### How I picked one of the crystals that contain sulfur for its effective electron mass

Here the goal is an effective electron mass of 0.254 mₑ, to within 0.010 mₑ, among 10 crystals that contain sulfur. I did the calculations one by one with PW91 in FLEUR MaX-R8.1. Before these calculations, the geometries had already been relaxed with PBEsol. Here is the minimum direct gap for each candidate, taken from earlier calculations:

```
candidate            minimum direct gap (eV)
ZnBeS2 (P-4m2)                           3.2
MgZnPbS3 (P3m1)                          1.7
CdS (wurtzite)                           1.2
NaBiS2 (R-3m)                            1.6
Mg3ZnSeS3 (Pmm2)                         2.6
MgZnCd2S4 (P3m1)                         1.6
MgZnCdS3 (P3m1)                          1.3
Li5AgSO2 (P4/mmm)                        2.7
BaNa4S2Br2 (P4/mmm)                      2.3
NaIn2AgS4 (C2/m)                         1.1
```

I chose the next candidate using a trend from earlier results: for crystals that contain sulfur, a larger minimum direct gap mostly means a larger effective electron mass.

I started with MgZnPbS3, which gives 0.285 mₑ. Since the value is too high, the next choice is NaBiS2, whose minimum direct gap is smaller at 1.6 eV. The result is 0.246 mₑ. This crystal is the one I was searching for.